### Determination of the pressure at which LaScO3 (P3m1) attains a specified volume per atom

This record addresses the following question: at which pressure does the volume per atom of LaScO3 (P3m1) reach 13.271 Å³, within 0.050 Å³? The answer is determined by calculations with PBEsol in VASP. Calculations are available only at the following settings: 0, 3, 6 and 12 GPa.

At 0 GPa, the initial calculation yields 13.553 Å³. As pressure lowers the volume per atom, and the value obtained so far was too high, the search continued with 6 GPa. The result was 12.975 Å³. From the last two points, a linear estimate puts the target at roughly 2.9 GPa. The nearest setting is 3 GPa, where the result is 13.243 Å³. This value lies within the tolerance of the target, and the search stops after three runs.